I now ask what strain along [001] under uniaxial stress brings the mean nearest-neighbour distance of Ti3AlN (Pm-3m) to 2.2071 Å, allowing a tolerance of 0.0004 Å. To find out, I carried out a series of PBEsol calculations in ABINIT. Calculations are available only at the following settings: 0, +1.2, +2.4 and +3.6 %.

A first calculation at 0 % yields 2.2124 Å.

I began at one end of the range of settings, and the result there was too high. All remaining candidates lie on the opposite side, so the second run uses +1.2 %. It gives 2.2070 Å. The result falls within the tolerance, and two runs were enough to reach it.